Data on Zr2Ge2TeO (P4mm): mean nearest-neighbour distance versus pressure

Calculations with PBE in CP2K 2026.2 were used to determine at which pressure the mean nearest-neighbour distance of Zr2Ge2TeO (P4mm) comes to 2.632 Å, within 0.003 Å. Runs are available at 0, 2.5, 5, 7.5 and 10 GPa and at no other settings, which means the setting in question can only be one of these.

Starting at 10 GPa, the calculation gives 2.585 Å. It is known that pressure usually brings the atoms closer together. With the current value too low, this pointed the search toward 7.5 GPa, and the run there gave 2.598 Å.

From a straight line through the last two runs, the target should be reached at about 1.0 GPa. The next run is therefore made at 0 GPa, the nearest setting available, and gives 2.647 Å. A linear estimate from the last two results places the target near 2.3 GPa. The closest setting available is 2.5 GPa, where the value is 2.630 Å. The result is within the tolerance of the target, which concludes the search.

For reference, the runs discussed so far are listed below in chronological order.

| pressure (GPa) | mean nearest-neighbour distance (Å) |
|---|---|
| 10 | 2.585 |
| 7.5 | 2.598 |
| 0 | 2.647 |
| 2.5 | 2.630 |